This entry seeks the strain along [010] under uniaxial stress at which Si2CSO (Cc) has a minimum direct gap of 2.734 eV. A deviation of 0.005 eV is accepted. The runs use WC in SIESTA. Before these calculations, all structures were relaxed with PBEsol. The permitted settings are -2.4, -1.6, -0.8 and 0 %. Runs at other settings are not possible.

Run one is at 0 %. It gives 2.666 eV. The first setting tried was the outermost one available. The value it produced was too low. Only one direction is left open. The next run uses -0.8 % and returns 2.733 eV. This is close enough to the target. No further runs are needed.